For GaInP2 (Cm), the share of In replaced by Al is varied until the band gap reaches 1.375 eV within 0.030 eV, with each run calculated by PBE in GPAW. The crystal structures had been relaxed with PBEsol before these calculations. At settings other than 0, 33.3, 66.7 and 100 %, no runs could be done.

At 100 %, the first calculation gives 1.610 eV. With the first run at the limit of the range and its value too high, only the settings on the far side were left to try. 33.3 % came next and gave 1.367 eV. The difference from the target is within the tolerance, and the search was complete after two runs.